The question was at which biaxial strain in the (110) plane the volume per atom of EuPd2Ge2 (P4/nmm) reaches 19.655 Å³, within 0.010 Å³. I answered it with PET-OMat-S calculations in UPET. The setup allows runs at -1.5, -0.75, 0, +0.75 and +1.5 %, but not at any other setting.

First I tried -0.75 % and got 19.589 Å³. With the current value too low, and given that stretching a crystal usually gives it more volume, the sensible next step was 0 %. It produced 19.654 Å³. That was close enough, so the search ended after two runs.